Tuning the density of TiNbAlC (P-3m1) by strain along [1-100] under uniaxial stress

The aim was to find the strain along [1-100] under uniaxial stress at which TiNbAlC (P-3m1) has a density of 5.135 g/cm³, to within 0.005 g/cm³, using PBE calculations in VASP. Calculations are available only at -1.2, 0, +1.2 and +2.4 %, so the answer is limited to these settings.

At 0 %, the starting point, the result is 5.173 g/cm³. It is known that stretching a crystal usually lowers its density. As the value so far is too high, the search turned to +2.4 %, where the result was 5.103 g/cm³.

By a linear estimate from the last two results the target lies near +1.3 %, so the next run was at +1.2 %, the closest available, giving 5.138 g/cm³. The result falls within the tolerance, so no further runs are needed. In total the search took three runs.